To find the share of Sb replaced by Bi giving GaSb (zinc blende) a maximum zone-centre vibration frequency of 223 cm⁻¹ (tolerance 2 cm⁻¹), a series of PET-MAD-S 1.6 calculations was run in UPET. Only the settings 0, 25, 50, 75 and 100 % can be run.

Run 1 at 25 % gives 213 cm⁻¹.

Too low. With a single point the direction is undetermined, so 75 % is tried next and gives 197 cm⁻¹.

The last step went in the wrong direction, so the next run is at 0 %, on the other side. It gives 222 cm⁻¹.

The result is within the tolerance, so no further runs are needed. Total: three runs.